Calculations with SIESTA 5.4.2 at the PBEsol level are used to find the biaxial strain in the (10-10) plane at which La2SeO2 (P-3m1) has a minimum direct gap of 2.59 eV ± 0.01 eV. Runs exist for -0.5, 0, +0.5 and +1 % only. Other settings are not covered.

A first calculation at 0 % gives 2.66 eV. Above target, direction unknown. Next run at +1 %: 2.54 eV. From the last two points, a straight line predicts the target at about +0.58 %. Running at +0.5 %, the nearest available value, gives 2.60 eV. This value meets the target within the tolerance, and the search is finished after three runs.